**Matching a wanted density within a set of crystals that contain sodium**

We looked for a crystal with a density of 0.78 g/cm³, within 0.09 g/cm³, among 10 crystals that contain sodium. Each candidate was calculated in turn with PBEsol in GPAW 26.7.0. The values of the mean atomic mass, known in advance for each candidate, are collected below.

```json
[
  {"candidate": "NaLi3 (Fm-3m)", "mean atomic mass (u)": 10.95},
  {"candidate": "NaPb3 (Cu3Au type)", "mean atomic mass (u)": 161.15},
  {"candidate": "NaMoF6 (Fm-3m)", "mean atomic mass (u)": 29.12},
  {"candidate": "NaLiY2Se4 (Cm)", "mean atomic mass (u)": 65.45},
  {"candidate": "NaPbI3 (cubic perovskite)", "mean atomic mass (u)": 122.18},
  {"candidate": "NaY2FeO6 (R-3)", "mean atomic mass (u)": 35.26},
  {"candidate": "NaTiO3 (P4mm)", "mean atomic mass (u)": 23.77},
  {"candidate": "Na3Li3I2Cl4 (P2/m)", "mean atomic mass (u)": 40.45},
  {"candidate": "K2NaRhF6 (Fm-3m)", "mean atomic mass (u)": 31.81},
  {"candidate": "Na2ZrMoO6 (R3)", "mean atomic mass (u)": 32.91}
]
```

Previous results had indicated that, among crystals that contain sodium, a higher mean atomic mass usually meant a higher density, and candidates were chosen with this in view. The search began with K2NaRhF6, which gave 3.60 g/cm³. The result exceeded the target, and a candidate with a lower mean atomic mass was chosen, NaTiO3 at 23.77 u. This gave 3.03 g/cm³. As the value was above the target, NaLi3 was calculated next, having a lower mean atomic mass, 10.95 u. It gave 0.74 g/cm³. This crystal matched the target, and the search was complete after three runs.